## Searching crystals of space group Pmm2 for a target formation energy

Among 11 crystals of space group Pmm2, we seek one whose formation energy is 0.31 eV/atom, within 0.05 eV/atom. Calculations with PBE in Quantum ESPRESSO check the candidates one at a time. For each candidate, the table shows its known mean atomic mass.

| candidate | mean atomic mass (u) |
|---|---|
| Co2NiAg | 71 |
| GaInBiP | 106 |
| Hg4PTe2Br | 146 |
| ZrHf2CrN4 | 70 |
| Zr3Ti5Si8 | 46 |
| CoNiPt2 | 127 |
| TiHClO | 25 |
| AlGaSbP | 62 |
| LiZr2AlO6 | 31 |
| MgCuPI | 61 |
| LiAlPb2O6 | 54 |

The choice follows a trend seen in earlier results for crystals of space group Pmm2. In these crystals, the formation energy mostly rises with the mean atomic mass. A higher mean atomic mass usually means a higher formation energy.

The search begins with Zr3Ti5Si8. The calculation gives -0.53 eV/atom.

The result is below the target. We turn to a crystal with a higher mean atomic mass: Co2NiAg, at 71 u. Its result is 0.32 eV/atom.

That is close enough to 0.31 eV/atom. The search among the crystals ends here.